For YScN2 (C2), the in-plane stress should reach -9.52 GPa, within 0.80 GPa. The biaxial strain in the (010) plane needed is found with r2SCAN in VASP 6.6.1. Calculations are available only at -2, -1, +1 and +2 %.

At -1 %, the first run gives -4.34 GPa. So far the result is too high, and more stretching needs more tensile stress. The search therefore continues with -2 %, giving -8.97 GPa. The result is within the tolerance, and no further run is needed.